# A wanted formation energy sought among crystals of four elements

The search concerns 17 crystals of four elements, of which one with a formation energy of -2.31 eV/atom (within 0.10 eV/atom) is wanted. Each formation energy is calculated separately with MACE-MPA-0 in MACE. The candidates are listed below together with their volume per atom, taken from earlier calculations.

| candidate | structure | volume per atom (Å³) |
|---|---|---|
| La2MoSbSe2 | P-4m2 | 26.684 |
| NbPtIrW | Pmm2 | 15.662 |
| ZrTiPb2O6 | R3m | 14.055 |
| Lu2ScGaO6 | P-6m2 | 12.673 |
| ZrHfNiP | P2_1/m | 16.371 |
| NbSi4SnC4 | Imm2 | 13.613 |
| Sc4AlGaAs6 | P3m1 | 27.318 |
| Al4GaBiAs4 | R3m | 24.846 |
| MgZn3Cd3O7 | Cm | 14.132 |
| AlGa7C2O8 | P1 | 13.869 |
| ScGaIn2O6 | R3 | 12.020 |
| Al2Cu2SeS3 | C2 | 19.627 |
| BaCaTi2O6 | Imm2 | 12.799 |
| BaZr2PbO6 | Pmm2 | 15.345 |
| ZrSi2SnO8 | Pm | 10.398 |
| NiPt3Si2Ge2 | Pm | 15.247 |
| ZrSiGe2S8 | Immm | 20.686 |

The choice is guided by earlier results for crystals of four elements, in which those with a larger volume per atom mostly have a higher formation energy.

For NiPt3Si2Ge2, taken first, the formation energy is found to be -0.53 eV/atom.

As the value is too high, ZrSi2SnO8 is calculated next, its volume per atom being smaller at 10.398 Å³. The result is -2.56 eV/atom.

With a straight line through the last two results, the target is placed at a volume per atom of about 10.995 Å³. Of the candidates left, ScGaIn2O6 is nearest, at 12.020 Å³, and the result is -2.25 eV/atom.

This crystal matches the target of -2.31 eV/atom, and the search is stopped.